Problem: at which pressure does the volume per atom of Al5BP3N3 (Cm) reach 13.5 Å³, to within 0.1 Å³? We answer this with PBEsol calculations in VASP. Keep in mind that calculations are available only at 0, 3, 6 and 12 GPa, so the answer has to be one of these settings.

At 0 GPa, the first calculation yields 13.8 Å³. So far the result is too high. Recall that pressure lowers the volume per atom. Following that, we try 3 GPa next and obtain 13.5 Å³. The target is met within the tolerance, and the search is complete.